### Tuning the volume per atom of GaAs (zinc blende) by strain along [110] under uniaxial stress

The aim is to find the strain along [110] under uniaxial stress at which GaAs (zinc blende) has a volume per atom of 24.20 Å³, within 0.02 Å³. Method: GFN1-xTB in tblite. Calculations can be done at 0, +1, +2 and +3 % and at no other setting.

The search starts at 0 %, with a result of 24.09 Å³. The value so far is too low. Since stretching a crystal usually gives it more volume, the next setting is +2 %. It gives 24.30 Å³. A linear estimate from the last two runs puts the target near +1.0 %. The closest setting, +1 %, gives 24.19 Å³. This is within the tolerance of the target, so the search ends.